The target is a maximum gap near the Fermi level of 0.68 eV with a tolerance of 0.02 eV, among 13 arsenic-doped crystals that contain sulfur. Calculations use PBE+D3(BJ) in the unnamed code, one candidate at a time. The change in volume per atom of every candidate is known from earlier calculations and listed below.

```
candidate	crystal structure	defect	change in volume (%)
MoS2	P6_3/mmc	As-doped, +0.75% biaxial strain in the (0001) plane, cell of 24 atoms	-1.27
W3MoS8	Pmm2	As-doped, cell of 24 atoms	-0.22
GaS	R-3m	As-doped, +2.4% biaxial strain in the (0001) plane, cell of 64 atoms	-0.69
ZrHfS4	P2/m	As-doped, +2% biaxial strain in the (100) plane, cell of 24 atoms	-1.32
WSeS	P3m1	As-doped, cell of 36 atoms	-0.45
WMo3Se3S5	Pm	As-doped, cell of 24 atoms	-1.24
Hf2Sn2Se3S5	Cm	As-doped, cell of 24 atoms	-1.56
WS2	R3m	As-doped, cell of 36 atoms	-0.48
W4Se5S3	Cm	As-doped, cell of 24 atoms	-0.68
InSbTe2S	R3m	As-doped, cell of 35 atoms	-1.42
SiSeS	Pban	As-doped, cell of 48 atoms	-0.56
SnSeS	P3m1	As-doped, cell of 27 atoms	-2.21
Mo4Se3S5	P3m1	As-doped, cell of 36 atoms	-0.65
```

Among arsenic-doped crystals that contain sulfur, a larger change in volume per atom has mostly gone with a larger maximum gap near the Fermi level in earlier results, and the search uses this.

1. We begin with As-doped ZrHfS4. Its maximum gap near the Fermi level comes out as 0.43 eV.
2. Since the value falls short of the target, we pick As-doped GaS, with a larger change in volume per atom of −0.69 %. Its result is 0.68 eV.

With this result, the crystal fits the target of 0.68 eV, and no further candidates are needed. The search took two runs.